### Setting the thickness of a film with (10-10) faces so that InSb (wurtzite) has the required band gap

The band gap of InSb (wurtzite) is to be brought to 0.578 eV, within 0.040 eV, by choosing the thickness of a film with (10-10) faces. Each run is a PBEsol calculation in VASP 6.6.1. Only 4, 8, 11.9 and 15.9 Å may be used as settings for the runs.

Run 1 at 4 Å: 1.123 eV.

The first run, at the outermost setting, gave a value that is too high. With that, the search can only move in one direction. Next comes 11.9 Å, with a result of 0.560 eV.

That lies within the tolerance, and the search is complete after two runs.